### Searching among crystals that contain oxygen for a prescribed density

Which of 14 crystals that contain oxygen has a density of 8.8 g/cm³, within 0.2 g/cm³? We calculate the density one candidate at a time with PBEsol in Quantum ESPRESSO 7.5.

The mean atomic mass of each candidate is already known and listed below.

```
candidate   structure  mean atomic mass (u)
SrRuO3           Pnma                  47.3
MgCdC2O6          R-3                  25.7
Sr2FeCuO6       Fm-3m                  39.1
Sr3MgFe2O6     P4/mmm                  41.2
NaO          P4_2/mnm                  19.5
Sr2ZrHfO6        Amm2                  54.1
Mg4ZrTiO8        C2/m                  26.0
LaYNb2O8           C2                  45.1
SiGeSO3            P1                  30.1
LaScAlBiO6         R3                  51.6
PbAs2O6         P-31m                  50.3
AgBO2          P2_1/c                  37.7
NaTiO2           R-3m                  25.7
TiMnPb2O6       Fm-3m                  61.3
```

Guided by earlier results for crystals that contain oxygen, in which the density is mostly higher where the mean atomic mass is higher, the search proceeds accordingly.

First, PbAs2O6 is calculated, yielding 6.6 g/cm³.

The value is too low. Next comes TiMnPb2O6, with a higher mean atomic mass of 61.3 u, giving 8.8 g/cm³.

No further candidates need to be examined, since this crystal meets the tolerance.